### Exercise: matching an electron affinity within a set of films that contain phosphorus

Problem: which of 13 films that contain phosphorus has an electron affinity of 3.874 eV, within 0.060 eV? The electron affinity is calculated for one candidate at a time with PBE+D3(BJ) in CP2K. The crystal structures used here had previously been relaxed with PBEsol. Earlier calculations give the following values of band gap for the candidates.

| candidate | crystal structure | film | band gap (eV) |
|---|---|---|---|
| AlGa4AsP4(100) | Imm2 | 5.8 Å | 0.31 |
| Al2InP3(010) | Imm2 | 5.9 Å | 0.40 |
| Al3AsP2(11-20) | P3m1 | 5.9 Å | 0.30 |
| In5As2P3(100) | I-4m2 | 6.3 Å | 0.47 |
| In2SbP(11-20) | R3m | 6.6 Å | 0.29 |
| GaInP2(110) | Pmn2_1 | 10.7 Å | 1.21 |
| Al4SbAsP2(11-20) | R3m | 4.0 Å | 1.95 |
| AlGa2P3(100) | I-4m2 | 3.9 Å | 2.04 |
| Ga3AsP2(010) | Cm | 17.5 Å | 1.01 |
| AlGa4P5(100) | I-4m2 | 7.7 Å | 1.25 |
| Al2PN(11-20) | R3m | 6.9 Å | 1.37 |
| Ga3In2As4P(100) | I-4m2 | 6.1 Å | 0.22 |
| Al4InP5(11-20) | R3m | 5.9 Å | 0.47 |

Since earlier results for films that contain phosphorus show that a larger band gap mostly comes with a smaller electron affinity, the band gap serves as a guide.

We begin with Al3AsP2(11-20) and obtain 5.122 eV. To bring the result down, the search picks a crystal with a larger band gap: Al2PN(11-20) (1.37 eV). It gives 4.008 eV. To bring the value down, Al4SbAsP2(11-20) is calculated (band gap 1.95 eV, larger): 3.764 eV. In this exercise the search finds no crystal. The results so far, read with the guiding rule, narrow the band gap of the wanted crystal to the range from 1.37 eV to 1.95 eV. No untried candidate has a value in that range. The best result, 3.764 eV, belongs to Al4SbAsP2(11-20).